### Adjusting pressure to reach a target mean nearest-neighbour distance in In4SbAsP2 (P-4m2)

Target: a mean nearest-neighbour distance of 2.602 Å for In4SbAsP2 (P-4m2), within 0.005 Å. Setting varied: pressure. Method: PBEsol in GPAW. Keep in mind that the calculations are available at 0, 2, 4, 6 and 8 GPa and at no other settings.

At 2 GPa, the result is 2.576 Å.

The current value is too low, and pressure usually brings the atoms closer together. This points to 0 GPa as the next setting. The run gives 2.604 Å. This falls inside the tolerance, so no further runs are needed. In total the search took two runs.